Among 11 crystals of space group I4/mmm, the aim is to find one with a shear modulus of 23 GPa, within 5 GPa, by calculating the shear modulus with PET-OMAD-S in UPET for one candidate after another.

Earlier calculations provide the mean nearest-neighbour distance for every candidate, as collected in the following table.

```
candidate  mean nearest-neighbour distance (Å)
In2AuSn2                                3.1055
Hf2TiN3                                 2.1645
LiNi2P2                                 2.3188
Ta3Pt4                                  2.7079
TiAl4Cu                                 2.6169
TaMo2                                   2.7245
Pd8Mo                                   2.6799
Pb5Te4S                                 3.1035
LuRu2Si2                                2.5038
LuOs2Si2                                2.5262
Zr2HfCN2                                2.2747
```

Among crystals of space group I4/mmm, a larger mean nearest-neighbour distance has mostly gone with a lower shear modulus in earlier results, and this guides the search.

The first candidate is In2AuSn2, and its shear modulus comes out as 10 GPa. Since the result is too low, the next candidate has a smaller mean nearest-neighbour distance. This is TaMo2, at 2.7245 Å, and it gives 84 GPa. A straight line through the last two results puts the target at a mean nearest-neighbour distance of about 3.0386 Å. Of those left, Pb5Te4S comes nearest (3.1035 Å), and it gives 20 GPa. The crystal thus meets the target within the tolerance, and the search ended.